**Screening crystals that contain sulfur for a set value of mean nearest-neighbour distance**

The task is to find, among 14 crystals that contain sulfur, one with a mean nearest-neighbour distance of 2.5123 Å within 0.0100 Å. The mean nearest-neighbour distance is calculated with PBE+D3(BJ) in VASP, candidate by candidate.

The candidates and their known mean atomic masses are listed below.

| candidate | structure | mean atomic mass (u) |
|---|---|---|
| ReMo3Te4S4 | Pm | 92.7 |
| Ta2SeS4 | C2/m | 81.3 |
| Hf3TeSe3S2 | P3m1 | 107.1 |
| Nb3WSeS7 | P3m1 | 63.8 |
| Bi2Sb2Se3S3 | Pm | 99.5 |
| ReMoSe2S2 | P2_1/m | 84.0 |
| TiSeS | P6_3mc | 53.0 |
| Nb4Se3S5 | P3m1 | 64.1 |
| In8Te3Se3S2 | Pm | 100.1 |
| HfSeS | Cm | 96.5 |
| Bi2Sb2Se3S3 | R3m | 99.5 |
| GaS | NiAs type | 50.9 |
| WSeS | Cm | 98.3 |
| Al2SeS2 | P-3m1 | 39.4 |

In earlier results for crystals that contain sulfur, the mean nearest-neighbour distance is mostly larger where the mean atomic mass is higher. This is used to pick candidates.

Starting with TiSeS, we obtain a mean nearest-neighbour distance of 2.4667 Å.

This is too low, so next is a crystal with a higher mean atomic mass: Nb3WSeS7, with 63.8 u. It gives 2.4600 Å.

Contrary to the rule of thumb, Nb3WSeS7 moved the result away from the target. Mean atomic mass alone does not decide it, and we go on. Since the value is too low, we pick Nb4Se3S5, whose mean atomic mass is higher at 64.1 u. The result is 2.5082 Å.

That matches the target of 2.5123 Å, so this crystal is the one sought. The search ends after three runs.